You want to know what biaxial strain in the (010) plane brings the in-plane stress of Sr2TaBiO6 (Amm2) to 1.75 GPa, give or take 0.20 GPa. I find out with WC in SIESTA. Keep in mind that the setup allows -2, -1, +1 and +2 % and nothing else.

Starting at +1 %, I get a value of 0.92 GPa.

The value so far is too low. Since more stretching needs more tensile stress, I move to +2 %, which gives 1.78 GPa. This lies within the tolerance, so I stop the search.